Finding the strain along [100] under uniaxial stress at which LuScTa2O8 (Cm) attains a chosen band gap

Using r2SCAN in VASP, I searched for the strain along [100] under uniaxial stress at which the calculated band gap of LuScTa2O8 (Cm) equals 4.150 eV to within 0.005 eV. Calculations can be carried out only at the following settings: -3, -2, -1 and 0 %.

The initial calculation at −2 % resulted in 4.085 eV. With the result below the target and no direction yet known, I tried −1 % next, which gave 4.120 eV. The last two runs, joined by a straight line, point to about −0.1 %. At 0 %, the closest available setting, I obtained 4.150 eV. The result agrees with the target within the tolerance, and the search was complete after three runs.